Using PET-OMAD-S in UPET, the thickness of a film with (11-20) faces is varied until the mean nearest-neighbour distance of MgS (wurtzite) lies within 0.002 Å of 2.389 Å. The available settings were limited to 6, 10.1, 14.1 and 18.1 Å.

With the setting at 14.1 Å, the first result is 2.411 Å.

This is too high, and one run does not show which way to go, so a second run is made at 6 Å. It gives 2.388 Å. With this value inside the tolerance, the search stops after two runs.